A crystal with a bulk modulus of 174 GPa within 5 GPa is sought among 12 crystals that contain oxygen. The calculations, performed one candidate at a time, employ SevenNet-l3i5 in SevenNet 0.13.0. Earlier calculations provide the formation energy for every candidate, as summarised in the following table.

```
candidate            formation energy (eV/atom)
TiNbPb2O6 (R3m)                           -2.12
Ga2Cd4O7 (P6_3/mmc)                       -1.22
ZnCdSn2O6 (Cm)                            -1.42
Lu2CdSiO6 (R-3)                           -2.74
Ti2Se2O (P-6m2)                           -1.66
ZrHf3O8 (P1)                              -3.50
La3InO (Pm-3m)                            -1.46
Zn3Al2O6 (R3m)                            -2.09
MgSb2O6 (P4_2/mnm)                        -1.76
Mg2Al3GaO8 (R-3m)                         -2.76
ZrSnPb2O6 (R3m)                           -1.92
Al4Ag3AuO8 (Imm2)                         -1.95
```

For crystals that contain oxygen, prior data suggest that the formation energy and the bulk modulus move in opposite directions: a higher formation energy mostly coincides with a lower bulk modulus. This relation is used to guide the search.

The first candidate is La3InO, with a calculated bulk modulus of 64 GPa. This result is too low, so a crystal with a lower formation energy is chosen next: Mg2Al3GaO8, with a formation energy of -2.76 eV/atom. It gives 177 GPa. Its result meets the target of 174 GPa, so this is the crystal that was looked for.